The goal is a lattice parameter c of 5.9584 Å for Mg2ZnCdO4 (Pm), within 0.0500 Å. We vary the share of O replaced by S and calculate each setting with LDA in SIESTA 5.4.2. Only 0, 25, 50, 75 and 100 % are available as settings for the runs.

We start at 75 % and get 6.5378 Å. This is too high, and one run does not show which way to go, so we try 25 % next. It gives 5.9342 Å.

This meets the target of 5.9584 Å within the tolerance, which ends the search after two runs. Exactly 5.9584 Å would come at about 27.0 %, by interpolation between the runs.